This part records a search among 8 films that contain lanthanum for a density of states near the Fermi level of 0.7 states/eV per atom, within 0.1 states/eV per atom. Each candidate was calculated on its own with PBE in the unnamed plane-wave code. Each candidate's mean nearest-neighbour distance is known from earlier calculations and is given in the following table.

| candidate | crystal structure | film | mean nearest-neighbour distance (Å) |
|---|---|---|---|
| Sr2La3C10(110) | – | 14 Å, Sr at the surface | 1.7362 |
| LaMg(110) | CsCl type | 16.8 Å | 3.3921 |
| La2ScFeO6(11-20) | P-6m2 | 5.7 Å | 2.0194 |
| La6MgIn(010) | Cm | 5.6 Å | 3.4040 |
| LaSb2(110) | Cmce | 6.7 Å | 3.0710 |
| La2Sn(10-10) | P6_3/mmc | 4.9 Å | 3.2638 |
| La3Ce2C10(110) | – | 14 Å, Ce at the surface | 1.7463 |
| LaY(11-20) | P3m1 | 3.7 Å | 3.4729 |

In my earlier results for films that contain lanthanum, those with a larger mean nearest-neighbour distance mostly also have a higher density of states near the Fermi level. I used this to guide the choice, but only within films that contain lanthanum. First I calculated La2Sn(10-10) and got 1.7 states/eV per atom. The value lies above the target, so I went on to La2ScFeO6(11-20), whose mean nearest-neighbour distance is smaller (2.0194 Å). It gave 0.2 states/eV per atom. That is too low, so I moved to a crystal with a larger mean nearest-neighbour distance: LaSb2(110), at 3.0710 Å. It gave 0.4 states/eV per atom. After three runs, I stopped the search without a match. Judging from the results so far and the rule that guided the search, the wanted crystal should have a mean nearest-neighbour distance between 3.0710 Å and 3.2638 Å, but none of the untried candidates lies in that range. The closest result was that of LaSb2(110), at 0.4 states/eV per atom.